At which biaxial strain in the (11-20) plane does Nb4V2C3N3 (P3m1) reach a mean nearest-neighbour distance of 2.127 Å, within 0.001 Å? This is determined by calculations with PET-OMat-S in UPET. Runs exist for 0, +1, +2 and +3 % only. Other settings are not covered.

Starting value: 2.156 Å at 0 %.
Result of the first run, at an extreme setting: too high. Settings on one side are therefore excluded, and +2 % is run next. It gives 2.136 Å.
The last two runs, joined by a straight line, give an estimate of +2.9 %. At +3 %, the nearest setting available, the result is 2.127 Å.
This value meets the target within the tolerance, and the search is finished after three runs.